Using GPAW 26.7.0 and PBE, we look for the pressure at which the calculated volume per atom of TiNiSi (Pnma) equals 12.79 Å³, allowing a deviation of 0.03 Å³. Keep in mind that runs are available only at 0, 3, 6 and 9 GPa, so the answer has to be one of these values.

At 3 GPa, where we start, the calculation gives 13.01 Å³.
Since the value is too high and pressure lowers the volume per atom, there is no need to test settings on the other side. The next run, at 9 GPa, produces 12.63 Å³.
The linear estimate based on the last two runs is about 6.5 GPa. Since 6 GPa is the nearest setting we have, we run there and find 12.81 Å³.
This meets the target of 12.79 Å³ within the tolerance, and the search is complete.